For Al3B4N7 (Cm), we ask which pressure gives a band gap of 3.04 eV, with a tolerance of 0.03 eV, and answer it with r2SCAN+rVV10 runs in VASP. Runs can be performed at 0, 2, 4, 6 and 8 GPa, but not at any intermediate setting.

At 6 GPa, the first result is 2.86 eV.

Too low so far. To see which way to move, we add a run at 8 GPa, giving 2.70 eV.

A straight line through the last two runs reaches the target at about 3.7 GPa. The nearest available setting, 4 GPa, gives 3.03 eV.

This matches the target of 3.04 eV within the tolerance, so the search ends.

The table below lists all runs described above, in the order in which they were made.

| pressure (GPa) | band gap (eV) |
|---|---|
| 6 | 2.86 |
| 8 | 2.70 |
| 4 | 3.03 |